The aim here is to find the strain along [001] under uniaxial stress at which the volume per atom of ZnSe (zinc blende) reaches 22.24 Å³, within 0.02 Å³. The calculations use PBEsol in VASP. Calculations were possible only at -3, -1.5, 0, +1.5 and +3 %.

We start at 0 %, which gives 22.40 Å³. The value so far is too high. Since stretching a crystal usually gives it more volume, the next setting should lie on the side that corrects this, so we try -3 %, which gives 22.24 Å³. That is close enough to the target of 22.24 Å³, and the search stops after two runs.